### Search among crystals of space group P-1 for a given formation energy

Target: a formation energy of -0.4677 eV/atom, within 0.0700 eV/atom, among 11 crystals of space group P-1. Calculations run one candidate at a time, with PBEsol in SIESTA 5.4.2.

Earlier calculations give the volume per atom of every candidate:

```
candidate     volume per atom (Å³)
MgWH2O5                      11.87
ZnSn3O4                      17.38
BeGaAgS3                     19.47
HfSiSn2O8                    10.33
Ba2Si3Ge                     25.57
HfSi2SnO8                     9.98
Zn2NiCuS8                    15.77
HfTiTa4Nb2C8                 11.02
WMoO6                        13.06
MgSn3O4                      17.47
ZrTa8Nb                      18.06
```

Earlier results for crystals of space group P-1 show that those with a larger volume per atom mostly have a higher formation energy. This guides the choice.

The search begins with HfSiSn2O8, whose formation energy is -2.3045 eV/atom. To raise the result, the next crystal has a larger volume per atom: BeGaAgS3, at 19.47 Å³. Its calculation gives -0.5853 eV/atom. That is below the target, so the next candidate should have a larger volume per atom: Ba2Si3Ge, whose volume per atom is 25.57 Å³. It gives -0.5153 eV/atom. Close enough to -0.4677 eV/atom, so this crystal is the one looked for.